Which of the crystals that contain carbon has the effective hole mass we want?

Our task is to find, among 11 crystals that contain carbon, a crystal whose effective hole mass is 2.80 mₑ, within 0.05 mₑ. We use r2SCAN in VASP 6.6.1 and calculate one candidate after another.

The table below lists the minimum direct gap for each candidate, taken from earlier calculations.

```json
[
  {"candidate": "NaPCO (R3m)", "minimum direct gap (eV)": 3.4},
  {"candidate": "Ti2Si3C5 (P3m1)", "minimum direct gap (eV)": 1.5},
  {"candidate": "Ge2PbC3 (P3m1)", "minimum direct gap (eV)": 0.9},
  {"candidate": "Si2SnC3 (P6_3mc)", "minimum direct gap (eV)": 2.8},
  {"candidate": "Si11C (C2)", "minimum direct gap (eV)": 0.6},
  {"candidate": "NaLiB2C2 (P-6m2)", "minimum direct gap (eV)": 1.5},
  {"candidate": "ZrSi2C3 (P3m1)", "minimum direct gap (eV)": 0.3},
  {"candidate": "AgCNO (R3m)", "minimum direct gap (eV)": 2.1},
  {"candidate": "Si2CO6 (C2)", "minimum direct gap (eV)": 7.3},
  {"candidate": "NbInCS (R3m)", "minimum direct gap (eV)": 0.9},
  {"candidate": "LiBC (P6_3/mmc)", "minimum direct gap (eV)": 1.6}
]
```

We can use a trend seen in earlier results for crystals that contain carbon. Those with a larger minimum direct gap mostly have a larger effective hole mass, which tells us where to look.

1. First we calculate AgCNO and get an effective hole mass of 1.24 mₑ.
2. We are below the target, which points to a larger minimum direct gap. The next candidate is Si2CO6, with a minimum direct gap of 7.3 eV, and it gives 2.78 mₑ.

This crystal meets the target of 2.80 mₑ, so no more candidates need to be checked. In total the search took two runs.